At what strain along [110] under uniaxial stress does the Fermi velocity of NiSi2 (fluorite) come to 6.847 ×10⁵ m/s, give or take 0.010 ×10⁵ m/s? This search answers the question with PBE calculations run in VASP. Runs are available at -2.25, -1.5, -0.75 and 0 % and at no other settings.

We begin at 0 % and obtain 6.914 ×10⁵ m/s. With the first run at a limit of the range and its value too high, the remaining choices all lie on one side. The run at -1.5 % yields 6.750 ×10⁵ m/s. Fitting a straight line through the last two runs, we expect the target near -0.61 %. The closest setting available is -0.75 %, and there the result is 6.840 ×10⁵ m/s. The result is close enough to the target of 6.847 ×10⁵ m/s, and no further runs are needed.